We want to find, among 13 crystals of space group R3m, one whose maximum zone-centre phonon frequency without LO shift is 358.43 cm⁻¹ to within 20.00 cm⁻¹. Each candidate is calculated in turn with PET-OMat-S in UPET. Below we list the mean atomic mass of all candidates, which is already known.

```
candidate,mean atomic mass (u)
GaCu3Ag3Sb,88.2
Ti4CrFe2Ni,51.7
LuScO3,53.6
AlBSbN,43.4
MgHgAsBr,94.9
Co4AgPdSn2,85.9
Ga3In4AsN6,59.1
MgHgSe2,95.7
Ga3In4N7,54.7
Cr3PO7,27.2
GaAlAs2,61.6
Y3Sc2Al2N7,36.3
Mg2Zn5Te6S,83.8
```

Since earlier results for crystals of space group R3m show that a higher mean atomic mass mostly goes with a lower maximum zone-centre phonon frequency without LO shift, this trend serves as a guide in the search.

The search opens with Co4AgPdSn2, whose maximum zone-centre phonon frequency without LO shift is 198.11 cm⁻¹. This is too low, so we turn to a crystal with a lower mean atomic mass: GaAlAs2, with 61.6 u. It gives 347.13 cm⁻¹. It matches the target of 358.43 cm⁻¹, and the search stops with this crystal.